For NiSi (Pnma), the task is to tune the pressure until the density is 6.42 g/cm³, within 0.02 g/cm³. Each setting is calculated with PBEsol in VASP. The available settings are 0, 2.5, 5 and 10 GPa, and any answer must come from this list.

The search begins at 0 GPa, with a result of 6.10 g/cm³. Our current value was too low. Physics helps here: pressure raises the density. That fixes the side of the next setting, 2.5 GPa, and the run there gave 6.18 g/cm³. The last two runs define a straight line that crosses the target at about 10.0 GPa. At 10 GPa, the closest setting we can use, the result is 6.41 g/cm³. The value is within the tolerance, and we stopped the search at this point, after three runs in total.

Here is the full list of runs described in this section, in the order in which they were carried out.

| pressure (GPa) | density (g/cm³) |
|---|---|
| 0 | 6.10 |
| 2.5 | 6.18 |
| 10 | 6.41 |